**Selecting from crystals of the WC type by mean nearest-neighbour distance**

Among 12 crystals of the WC type, the aim is to find a crystal with a mean nearest-neighbour distance of 2.48 Å, within 0.03 Å. Each candidate is calculated in turn, using PET-OMat-S in UPET. For all candidates the mean atomic mass is known in advance, as the following table shows.

```
candidate,mean atomic mass (u)
MoC,54
ErSc,106
AlN,20
CuRh,83
HfAl,103
GaP,50
TiTe,88
HfV,115
LiPt,101
NiCu,61
ZnPt,130
NiPt,127
```

The choice is guided by earlier results for crystals of the WC type, where the mean nearest-neighbour distance is mostly larger when the mean atomic mass is higher.

Beginning with HfV, the workflow obtains a mean nearest-neighbour distance of 2.90 Å. This is too high, so the next candidate should have a lower mean atomic mass. The choice is CuRh, whose mean atomic mass is 83 u, and it gives 2.65 Å. The linear estimate from the last two results is a mean atomic mass of about 61 u. Among those left, NiCu lies closest (61 u) and gives 2.50 Å. Since the result lies within the tolerance around the target of 2.48 Å, this crystal is the one sought, and the search is complete.